For In2AuSn2Sb (R3m), the volume per atom depends on biaxial strain in the (0001) plane. Which value gives 28.11 Å³, within 0.05 Å³? r2SCAN calculations in VASP 6.6.1 decide. Each run must use one of the listed settings. These are -1.2, 0, +1.2 and +2.4 %.

The search begins at 0 %, with a result of 27.72 Å³. Our value is too low. Because stretching a crystal usually gives it more volume, the search moves toward +1.2 %. That run gives 28.11 Å³. The result matches 28.11 Å³ within the tolerance. We stop here.